A crystal with a set band gap among crystals that contain zinc

Among 10 crystals that contain zinc, one with a band gap of 3.73 eV, within 0.10 eV, is sought. Each candidate gets a separate HSE06@PBE calculation in GPAW. The geometries used here were relaxed with r2SCAN in an earlier step. The mean atomic mass is already known for every candidate:

```
candidate,structure,mean atomic mass (u)
Zn6Te5S,P-4m2,89
Mg2ZnCd3S6,P2/m,54
MgZnTe2,R3m,86
Zn2CdHgTe4,Cm,119
CsZnCl3,cubic perovskite,61
MgZnO2,I4_1/amd,30
CaZnO2,P-6m2,34
MgZnCd3Te4Se,C222,102
MgZnGeO4,C2/m,32
Mg2ZnCd3Te6,C222,101
```

Earlier results for crystals that contain zinc show that a higher mean atomic mass mostly goes with a smaller band gap. This guides the choice.

The first candidate is CaZnO2, with a band gap of 2.25 eV.

The value falls short of the target, which points to a lower mean atomic mass. MgZnO2, with 30 u, gives 3.77 eV.

This crystal is the one sought, and the search ends.